A band gap of 1.523 eV, within 0.060 eV, is looked for among 14 crystals of space group Cm. Candidates are calculated singly with r2SCAN in VASP. Prior to these calculations, the structures were relaxed with LDA.

For each candidate, the mean atomic mass is known beforehand. These values are listed here.

| candidate | mean atomic mass (u) |
|---|---|
| CrPdSeO | 63.3 |
| ScAl4InN6 | 29.3 |
| Al2Cd3SiO8 | 39.1 |
| Hg6Te3SeS2 | 144.1 |
| GaAl3As4 | 56.3 |
| In2Cd3SiO8 | 51.6 |
| AlGa5AsP5 | 50.4 |
| AlGa4As5 | 68.0 |
| ZnCd2Hg3Te6 | 138.1 |
| Al4Ni8Bi3Sb | 82.9 |
| Ga2Cd3SiO8 | 45.2 |
| AlIn4Sb2P3 | 82.3 |
| Zn4CdTe3Se2 | 91.5 |
| Al3Ga3Sb5As | 81.2 |

Previous calculations on crystals of space group Cm mostly show a smaller band gap for those with a higher mean atomic mass. The search was guided accordingly. Al3Ga3Sb5As is calculated first, and its band gap comes out as 0.259 eV. Too low a value is found, so the search moves to a lower mean atomic mass. For ScAl4InN6, with 29.3 u, 3.240 eV is obtained. The linear estimate from the last two results is a mean atomic mass of about 59.2 u. The remaining candidate nearest to that is GaAl3As4, at 56.3 u, and it gave 1.550 eV. With 1.550 eV, GaAl3As4 lies within the tolerance, and the search ends after three runs.